**Searching among crystals of space group P4_2/mnm for a set value of volume per atom**

We look for a crystal among 10 crystals of space group P4_2/mnm whose volume per atom is 34.598 Å³, to within 0.500 Å³. Each candidate is calculated in turn, using SCAN+rVV10 in VASP. The known mean atomic mass of each candidate is given in the following table.

```
candidate  mean atomic mass (u)
VO2                          28
TiSe2                        69
P                            31
MgTe                         76
ZrO2                         41
As                           75
TiO2                         27
TaO2                         71
TiS2                         37
MoO2                         43
```

For crystals of space group P4_2/mnm, earlier results link the mean atomic mass and the volume per atom. Where the mean atomic mass is higher, the volume per atom is mostly larger. This guides the selection.

We start with TiS2. The calculation gives 19.453 Å³. The result falls short of the target. So we choose MgTe, whose mean atomic mass is higher at 76 u. Its result is 34.697 Å³. This crystal fulfils the target of 34.598 Å³. The search is complete.